## Tuning the lattice parameter a of SrHfSnPbO6 (Pmmm) by pressure

At which pressure the lattice parameter a of SrHfSnPbO6 (Pmmm) reaches 4.16 Å, within 0.01 Å, is determined below by a series of PBE calculations in the unnamed code. The available runs are restricted to the settings 0, 3, 6, 9 and 12 GPa.

The first run, at 3 GPa, gives 4.13 Å. It is known that pressure usually shortens the lattice parameters. With the present value too low, the appropriate next setting is 0 GPa, and it gives 4.16 Å. With this result the target of 4.16 Å is met within the tolerance, and the search ends.